Question: which of 9 cadmium-doped crystals has a change in volume per atom of -0.5 %, within 0.1 %? The change in volume per atom is calculated for one candidate at a time with PBEsol in VASP 6.6.1.

From earlier calculations, the distance to the site's neighbours of each candidate is:

```
candidate   crystal structure                                                               defect  mean distance to neighbours (Å)
Li2O                     R-3m  Cd-doped, +1.6% biaxial strain in the (111) plane, cell of 24 atoms                            2.293
AlGa4N5                   R3m                                           Cd-doped, cell of 40 atoms                            2.153
Ga2In2AsP3                R3m                                           Cd-doped, cell of 32 atoms                            2.496
Ti4Sb3                  I-43d                                           Cd-doped, cell of 28 atoms                            2.863
AlAgS2                   P3m1                                           Cd-doped, cell of 36 atoms                            2.575
AlGa2PN2                 P3m1                                           Cd-doped, cell of 36 atoms                            2.298
AlGaSbAs                 P3m1                                           Cd-doped, cell of 48 atoms                            2.683
AlGa2N3                  Immm                                           Cd-doped, cell of 30 atoms                            2.243
Ga2InSb2As              I-4m2                                           Cd-doped, cell of 30 atoms                            2.731
```

Guided by earlier results for cadmium-doped crystals, where a larger distance to the site's neighbours mostly came with a smaller change in volume per atom, the search picks candidates accordingly.

Cd-doped AlGa2PN2 was calculated first and gives 1.4 %.

The value is above target. A larger distance to the site's neighbours should help, so Cd-doped Ga2In2AsP3 (distance to the site's neighbours 2.496 Å) was run next and gives -0.5 %.

This is the crystal the search was looking for, so it ends here.